The formation energy of 13 crystals of space group P-6m2 that contain bromine is calculated one candidate after another with PET-OMat-S in UPET, until one is within 0.0500 eV/atom of -0.6682 eV/atom.

From earlier calculations, the mean nearest-neighbour distance of each candidate is known. The values are given in the following table.

| candidate | mean nearest-neighbour distance (Å) |
|---|---|
| Na3I2Br | 3.173 |
| Ca2SbBr | 3.067 |
| K3BrCl2 | 3.234 |
| Rb4CuSbBr3 | 3.301 |
| Rb4CuAsBr3 | 3.189 |
| Cs3HBr2 | 3.540 |
| Cu2BiBr | 2.762 |
| Ag3BrCl2 | 2.830 |
| Rb4CuPBr3 | 3.136 |
| Ca2AsBr | 2.939 |
| Cd2BiBr | 3.103 |
| YBe2BrN2 | 2.043 |
| Mg2SbBr | 2.867 |

Among crystals of space group P-6m2 that contain bromine, a larger mean nearest-neighbour distance has mostly gone together with a lower formation energy in earlier results, and the choice was made accordingly.

The search begins with Ag3BrCl2, which gives -0.4952 eV/atom. Because the result is too high, Ca2AsBr is calculated next, as its mean nearest-neighbour distance of 2.939 Å is larger. It gives -1.4296 eV/atom. From the last two results, a linear estimate gives roughly 2.850 Å for the mean nearest-neighbour distance. The candidate left that comes nearest is Mg2SbBr (2.867 Å). It gives -0.6825 eV/atom. This is the crystal being searched for, and the search ends after three runs.